Finding a crystal with a chosen density among crystals that contain titanium

This section searches 13 crystals that contain titanium for a density of 6.646 g/cm³, with a tolerance of 0.100 g/cm³. The density is calculated for each candidate in turn, with BLYP+D3(BJ) in VASP. The table below gives the mean atomic mass of every candidate, which is known in advance.

| candidate | structure | mean atomic mass (u) |
|---|---|---|
| TiCo | CsCl type | 53.40 |
| ZrTiN2 | P4/mmm | 41.78 |
| TiSe | P4/nmm | 63.42 |
| TiTe | rock salt | 87.73 |
| TiH2 | I4/mmm | 16.63 |
| TiO2 | I4_1/amd | 26.62 |
| Ti3Si | Fm-3m | 42.92 |
| TiC | rock salt | 29.94 |
| TiC | WC type | 29.94 |
| TiAl | CsCl type | 37.42 |
| BaTiO3 | Amm2 | 46.64 |
| BaTiO3 | R3m | 46.64 |
| TiTe2 | CdI2 type | 101.02 |

Among crystals that contain titanium, a higher mean atomic mass has mostly gone with a higher density in earlier results, and the search uses this as a guide.

The calculation for ZrTiN2, the first candidate, gives 6.459 g/cm³. The result is below the target. The next candidate, BaTiO3 (Amm2), has a higher mean atomic mass of 46.64 u and gives 5.867 g/cm³. The result for BaTiO3 (Amm2) does not follow the rule of thumb and lies further from the target. Other factors besides the mean atomic mass play a part, and the search goes on. To bring the value up, a crystal with a higher mean atomic mass is chosen: TiSe, at 63.42 u. It gives 5.107 g/cm³. Contrary to the rule of thumb, TiSe took the value further from the target. The mean atomic mass is evidently not the only factor, and the search goes on. To bring the value up, a crystal with a higher mean atomic mass is chosen: TiTe2, at 101.02 u. It gives 6.578 g/cm³. This is the crystal the search was looking for, found after four runs.